For Si3GeO8 (C2), the pressure is sought at which the density comes to 3.713 g/cm³ (within 0.060 g/cm³). Calculations with PBEsol in the unnamed plane-wave code were used for this. Only a fixed set of settings can be used for the runs, namely 0, 4, 8, 12 and 16 GPa.

Starting at 0 GPa, the result is 2.682 g/cm³. The value so far is too low. Since pressure raises the density, the next run uses 4 GPa, which gives 3.212 g/cm³. A straight line through the last two runs reaches the target at about 7.8 GPa. The nearest available setting is 8 GPa, which gives 3.512 g/cm³. From a straight line through the two most recent results, the target should be met near 10.7 GPa. The run was made at 12 GPa, the nearest possible setting, giving 3.728 g/cm³. The target of 3.713 g/cm³ is thus met within tolerance, and the search stops here.